We have 12 crystals that contain boron and want the one with an effective hole mass of 0.35 mₑ, allowing 0.02 mₑ. The effective hole mass is calculated with LDA in CP2K for one candidate at a time.

The following table shows the band gap for all candidates, known from earlier calculations.

```
candidate  structure  band gap (eV)
B4P3N          P-43m           0.59
ScAlB2N4        P3m1           1.82
Al2GaBN4        Pmm2           2.68
YAlBN3          P3m1           1.75
AlBP2            R3m           0.39
Al2BAs2P       I-4m2           0.71
B4AsP3          Amm2           1.12
Al3BAs2P2       Pmm2           0.58
ScIn2BN4        P3m1           0.82
BPS2O2            C2           2.34
BAsN2            R3m           1.25
InB2PN2         P3m1           0.52
```

Earlier results for crystals that contain boron show that those with a larger band gap mostly have a larger effective hole mass. We use this to guide the choice.

For BAsN2, our first candidate, the calculation gives 1.55 mₑ. The result is above the target. We therefore pick a crystal with a smaller band gap, AlBP2 (0.39 eV), and get 0.34 mₑ. We are within the tolerance now, so the search stops here with this crystal after two runs.